### Locating a specified bulk modulus among crystals that contain nickel

This memo records a search among 11 crystals that contain nickel for a bulk modulus of 208 GPa within 7 GPa, calculating one candidate at a time with MACE-MPA-0 in MACE 0.3.16.

Candidate volumes per atom from earlier calculations are tabulated below.

| candidate | structure | volume per atom (Å³) |
|---|---|---|
| Ni2CuRu | R3m | 12.09 |
| NiIr | Fd-3m | 13.01 |
| NiAu2PtSi4 | Pm | 16.56 |
| NiRu2 | P4/nmm | 13.08 |
| AlNi3 | Cu3Au type | 11.29 |
| TiTaNi2Si4 | P2/m | 13.59 |
| NiAuSn2 | P-31m | 20.70 |
| Co3NiSiGe | Pm | 11.14 |
| CeNi4Pb | Cmmm | 16.23 |
| Ni3CuAg2Sn2 | Pm | 15.16 |
| Fe2CoNiB2 | Fmm2 | 8.91 |

Among crystals that contain nickel, volume per atom and bulk modulus mostly move in opposite directions in earlier results: a larger volume per atom goes with a lower bulk modulus. The search uses this.

1. First run: Ni3CuAg2Sn2, giving 108 GPa.
2. Since the value falls short of the target, AlNi3 is chosen next for its smaller volume per atom of 11.29 Å³. Result: 160 GPa.
3. To raise the value, a crystal with a smaller volume per atom is taken: Fe2CoNiB2, at 8.91 Å³. Its result is 229 GPa.
4. The result is above the target, so the next candidate has a larger volume per atom: Co3NiSiGe, at 11.14 Å³. It gives 207 GPa.

This crystal meets the target of 208 GPa within tolerance. The search ends after four runs.